At what biaxial strain in the (0001) plane does YAlN2 (P3m1) get an elastic constant C11 of 198 GPa, within 1 GPa? Calculations with PBEsol in Quantum ESPRESSO 7.5 answer that. Settings other than -2, -1, 0, +1 and +2 % could not be run, so only those values are covered.

I began at 0 % and got 201 GPa. To see which way to go from a value that is too high, a second run at -2 % is needed. It gives 217 GPa.

Since the result got worse, the next try is on the opposite side, at +2 %, with 188 GPa. Drawing a straight line through the last two points puts the target near +0.6 %. At +1 %, the closest setting available, the result is 194 GPa. Since 0 % and +1 % are adjacent settings and their results straddle 198 GPa without either landing within tolerance, there is nothing more to try. The nearest is 0 %, giving 201 GPa. Drawing a straight line between the two gives about +0.4 %.